The share of Ti replaced by Ni required for YTiO3 (Pnma) to have a formation energy of -2.2021 eV/atom, within a tolerance of 0.0500 eV/atom, is found through a series of PBE calculations in the unnamed code. Runs can be carried out at 0, 25, 50, 75 and 100 %, and at no other setting.

The search begins at 0 %, where the result is -3.2033 eV/atom. The value from the first run, made at the end of the available range, is too low. The search accordingly moves to the settings that remain on one side, beginning with 50 %, which gives -2.8585 eV/atom. The direction was correct but the change too small. A run further on, at 100 %, yields -2.1872 eV/atom. The result therefore matches the target of -2.2021 eV/atom within the tolerance, and no further runs are needed. Between the calculated points, the exact target of -2.2021 eV/atom corresponds to roughly 98.9 %.